Here the question is which of 10 crystals of space group Cm reaches a volume per atom of 12.37 Å³, give or take 0.60 Å³. The volume per atom is computed for one candidate at a time, with r2SCAN in VASP. The table gives the known mean atomic mass of every candidate.

\begin{tabular}{lr}
\hline
candidate & mean atomic mass (u) \\
\hline
HfPt2TeSe3S2 & 110.81 \\
Si6GeSn & 44.98 \\
ZrW3Si5 & 87.02 \\
WMo2C3 & 68.63 \\
AlGaAsP & 50.65 \\
FeRuSb2O6 & 49.64 \\
Al6AsN5 & 25.57 \\
Mg2Ge2Te3Se2S & 76.67 \\
AlGa3Sb4 & 90.40 \\
WMoSi2Ge2 & 80.20 \\
\hline
\end{tabular}

For crystals of space group Cm, earlier results suggest that the volume per atom is mostly larger where the mean atomic mass is higher. We use this as a guide.

1. The search begins with Mg2Ge2Te3Se2S, for which the volume per atom is 26.26 Å³.
2. Because the last result is too high, the next choice is Al6AsN5, a crystal with a lower mean atomic mass (25.57 u). It gives 12.04 Å³.

This meets the target: Al6AsN5 has 12.04 Å³, found in two runs.